### Finding the shear strain between [11-20] and [0001] that gives YScInN3 (P3m1) its wanted minimum optical phonon frequency

At which shear strain between [11-20] and [0001] does the minimum optical phonon frequency of YScInN3 (P3m1) reach 95.96 cm⁻¹, within 0.40 cm⁻¹? Calculations with PBE in the unnamed plane-wave code answer this. The available runs use 0, +1.2, +2.4 and +3.6 %, and nothing lies in between.

A first run at 0 % returns 98.05 cm⁻¹. The search starts at the end of the available range, but the value there is too high. As a result, every remaining candidate lies on one side, and +2.4 % comes next. It yields 92.98 cm⁻¹. The last two runs, joined by a straight line, point to about +1.0 %. At +1.2 %, the nearest available setting, we find 95.74 cm⁻¹. This lies within the tolerance, so the search stops after three runs.

The next table sums up the runs in the order in which the text describes them.

| strain (%) | min. optical phonon at Γ (cm⁻¹) |
|---|---|
| 0 | 98.05 |
| 2.4 | 92.98 |
| 1.2 | 95.74 |